Tuning the volume per atom of VCl2 (C2/m) by biaxial strain in the (001) plane

Calculations (PBE+D3(BJ), VASP) are used to find at which biaxial strain in the (001) plane the volume per atom of VCl2 (C2/m) equals 19.50 Å³, to within 0.04 Å³. The available settings are limited to -3, -2, -1 and 0 %.

Run 1, at -2 %: 19.74 Å³.

Result so far: too high. It is known that stretching a crystal usually gives it more volume. Accordingly, -3 % was run next and gave 19.49 Å³.

The result lies within the tolerance of the target, so the search was ended after two runs.

Interpolation between the runs puts the exact value of 19.50 Å³ at about -2.96 %.